**Finding the shear strain between [010] and [100] at which HfCrMo2 (P2/m) reaches a target mean nearest-neighbour distance**

The task is to tune the shear strain between [010] and [100] for HfCrMo2 (P2/m) until its mean nearest-neighbour distance is 2.632 Å, give or take 0.001 Å. Each run is a PBEsol calculation in SIESTA 5.4.2. The setting is limited to a fixed set. It can take 0, +1.12, +2.25 and +3.38 %, and nothing in between.

Starting at +1.12 % gives 2.647 Å. Too high. With one point the direction is unclear. A second run at +2.25 % gives 2.639 Å. The linear estimate from the last two runs is about +3.2 %. We take +3.38 %, the closest available setting. The result is 2.632 Å. That is close enough to 2.632 Å. We stop here.